Which of 10 crystals that contain scandium has an effective hole mass of 2.4 mₑ, within 0.1 mₑ? We calculate the effective hole mass for one candidate at a time with r2SCAN in VASP 6.6.1.

The table below collects the band gap of the candidates from earlier calculations.

```
candidate,band gap (eV)
ScAl2GaN4 (Cm),3.5
ScAlGa4In2As8 (Pm),0.5
ScNbO4 (I-4m2),2.5
Sc4InBN6 (P3m1),1.1
ScBN2 (P3m1),2.5
YScAlInN4 (Cm),1.9
Sc2AlGaS6 (Cm),1.0
YSc2In2N5 (C2/m),1.8
YSc4AlN6 (C2/m),0.6
ScGa2In3N6 (C2),1.4
```

Earlier results for crystals that contain scandium show that those with a larger band gap mostly have a larger effective hole mass. This guides the choice of the next candidate. The first candidate is Sc4InBN6, with an effective hole mass of 0.6 mₑ. The result lies below the target. We move to a larger band gap and take ScNbO4 (2.5 eV), which yields 2.4 mₑ. This crystal matches the target of 2.4 mₑ, so no further candidate is needed.